### Selecting from films that contain oxygen by electron affinity

Among 9 films that contain oxygen, the search is for one with an electron affinity of 4.501 eV within 0.100 eV, using HSEsol calculations in VASP 6.6.1, one candidate at a time. Before these calculations, all structures were relaxed with PBEsol. Listed below is the band gap of every candidate, as obtained in earlier calculations.

<table>
<tr><th>candidate</th><th>crystal structure</th><th>film</th><th>band gap (eV)</th></tr>
<tr><td>MgZn3O4(11-20)</td><td>R3m</td><td>6.5 Å</td><td>3.27</td></tr>
<tr><td>SnSO(001)</td><td>P2_13</td><td>8.6 Å</td><td>1.58</td></tr>
<tr><td>Y6Sc3Al3Se4O14(11-20)</td><td>–</td><td>8 Å, Se at the surface</td><td>3.72</td></tr>
<tr><td>YSc2Cu3O6(11-20)</td><td>–</td><td>10 Å, Y at the surface</td><td>2.89</td></tr>
<tr><td>Zn3CdO4(11-20)</td><td>P3m1</td><td>6.6 Å</td><td>2.57</td></tr>
<tr><td>CuScO2(11-20)</td><td>–</td><td>10 Å, Sc at the surface</td><td>3.57</td></tr>
<tr><td>TaInO4(001)</td><td>P2/c</td><td>7.8 Å</td><td>4.22</td></tr>
<tr><td>Ag2O(111)</td><td>Pn-3m</td><td>5.4 Å</td><td>1.65</td></tr>
<tr><td>Sr2TiO4(001)</td><td>I4/mmm</td><td>12.5 Å</td><td>3.51</td></tr>
</table>

In earlier results for films that contain oxygen, the electron affinity is mostly smaller where the band gap is larger. This is used to choose the next candidate.

The search opens with MgZn3O4(11-20), which gives 3.710 eV. Since the result is below the target, the next candidate has a smaller band gap. The choice is YSc2Cu3O6(11-20) (2.89 eV), which gives 1.101 eV. Moving away from the target, the result for YSc2Cu3O6(11-20) goes against the rule of thumb, and the band gap is evidently not all that counts. The search goes on. With the result too low, SnSO(001) is chosen for its smaller band gap of 1.58 eV. It yields 5.163 eV. From a linear estimate through the last two results, the target lies near a band gap of 1.79 eV. The closest remaining candidate is Ag2O(111), at 1.65 eV, which gives 4.415 eV. This crystal is the one the search was looking for, found after four runs.